# Control of the volume per atom of Hf5MoC4 (P-3m1) through the pressure

This section determines the pressure at which Hf5MoC4 (P-3m1) has a volume per atom of 13.87 Å³, to within 0.03 Å³, using PBEsol calculations in VASP 6.6.1. I could run the calculations only at the following settings: 0, 2, 4, 6 and 8 GPa.

I began at 0 GPa, which gave 14.38 Å³. The last result was too high, and because pressure lowers the volume per atom, the following run used 4 GPa. It returned 14.03 Å³. A linear estimate from the last two results puts the target near 5.8 GPa. I used the closest available setting, 6 GPa, which gave 13.87 Å³. With this value inside the tolerance, I ended the search, having made three runs.